Which of 11 crystals that contain thallium has a density of 9.557 g/cm³, within 0.400 g/cm³? We answer this one candidate at a time. Each calculation uses PBE in VASP 6.6.1.

The mean atomic mass is known for all candidates. The table gives it.

```
candidate                  mean atomic mass (u)
CsTl2H3 (P6/mmm)                          90.78
CsTl2 (rutile)                           180.56
VTlSe3 (cubic perovskite)                 98.45
TiTl (P4/nmm)                            126.12
ScTlS3 (cubic perovskite)                 69.10
TlAs2 (P4/nmm)                           118.07
NdTl2P3 (Pmm2)                           107.65
TlOs3 (Cu3Au type)                       193.77
Tl2Re (P4/mmm)                           198.32
Tl3W (Cu3Au type)                        199.25
TaTlH4 (P4/mmm)                           64.89
```

For crystals that contain thallium, mean atomic masses and densities mostly rise together in earlier results. So a higher mean atomic mass points to a higher density. The choice follows this rule.

The first calculation is for NdTl2P3. It yields 7.025 g/cm³. The value falls short of the target. We pick a higher mean atomic mass. TiTl has 126.12 u and yields 9.333 g/cm³. This crystal is the one we were looking for. The search ends.